At which biaxial strain in the (001) plane does the mean nearest-neighbour distance of Sc4InN5 (Immm) reach 2.2354 Å, within 0.0020 Å? We answer this with PBEsol calculations in VASP 6.6.1. The search is limited to -1.5, 0, +1.5 and +3 %. Runs at other settings are not possible.

At +3 %, the first run gives 2.2482 Å.

So far the result is too high. We know that stretching a crystal usually moves its atoms apart. This points to +1.5 %, which gives 2.2357 Å.

That matches 2.2354 Å within the tolerance, and the search is done.